**Finding the biaxial strain in the (001) plane that gives HfO2 (rutile) a chosen band gap**

I tried to determine the biaxial strain in the (001) plane at which HfO2 (rutile) reaches a band gap of 5.82 eV, allowing a deviation of 0.01 eV. All runs were done with G0W0@PBE in ABINIT. Before these calculations, I had relaxed the crystal structures with PBEsol. I could only run the calculations at -0.8, 0, +0.8 and +1.6 %.

I started at 0 % and got 5.75 eV. With the value too low and only one point so far, I needed a second run to see the trend. At -0.8 % I got 5.82 eV. Since this lies within the tolerance, I took it as the final result and stopped.